# Finding the pressure that gives TlS (I4/mcm) a chosen volume per atom

For TlS (I4/mcm), we look for the pressure that brings the volume per atom to 21.282 Å³, allowing a tolerance of 0.200 Å³. Each run is a PBEsol calculation in VASP. Calculations can be run only at the settings 0, 2, 4 and 8 GPa.

The first run, at 0 GPa, gives 25.291 Å³. The result is too high. Physics helps with the next choice here: pressure lowers the volume per atom. Following this, we move to 4 GPa, which gives 22.872 Å³. If we draw a straight line through the last two results, it meets the target near 6.6 GPa. We therefore run at 8 GPa, the closest available setting, and obtain 21.203 Å³. This is within the tolerance, so the search ends here.

To close, the runs are set out below in the sequence in which they were done.

| pressure (GPa) | volume per atom (Å³) |
|---|---|
| 0 | 25.291 |
| 4 | 22.872 |
| 8 | 21.203 |